# Finding the share of N replaced by C that gives ScN (rock salt) its wanted density

The task: find the share of N replaced by C that gives ScN (rock salt) a density of 4.10 g/cm³, within 0.03 g/cm³. We use PBE in VASP. The available runs use 0, 25, 50, 75 and 100 %, and nothing lies in between.

The first run, at 0 %, gives 4.25 g/cm³. The search starts at the end of the available range, but the value there is too high. As a result, every remaining candidate lies on one side, and 25 % comes next. It yields 4.10 g/cm³. With this value inside the tolerance, no further run is needed.